We want to find, among 11 crystals of space group R-3m, one with a density of 8.5 g/cm³, give or take 0.6 g/cm³. I calculate the density with r2SCAN in VASP 6.6.1 for one candidate after the other. We already know the mean atomic mass of all the candidates. They are listed here:

```
candidate   mean atomic mass (u)
Be2AlGaIr4                   110
W3Mo                         162
SrAs2C                        62
Rh3Ge2Se2                     87
Ni2PtSi4                      61
NaPF4                         22
WMoN2                         77
TaNb                         137
SrCaO2                        40
BaAgF6                        45
PdIr                         149
```

For crystals of space group R-3m, earlier results suggest that the mean atomic mass and the density mostly rise together: a higher mean atomic mass tends to mean a higher density. I chose the candidates with this in mind.

1. First came Be2AlGaIr4. Its density came out at 14.8 g/cm³.
2. The value is too high, so the next choice was Ni2PtSi4, whose mean atomic mass is lower at 61 u. It came out at 7.4 g/cm³.
3. A straight line through the last two results puts the target at a mean atomic mass of about 68 u. Of the candidates left, SrAs2C comes nearest, at 62 u, and it gave 3.0 g/cm³.
4. With SrAs2C, the result went the wrong way, which shows that the mean atomic mass doesn't decide everything. I continued the search. Since the result is below the target, I moved to a higher mean atomic mass and took Rh3Ge2Se2 (87 u), which gave 8.5 g/cm³.

Since that is close enough to 8.5 g/cm³, this crystal is the one the search was meant to find, and the search ends after four runs.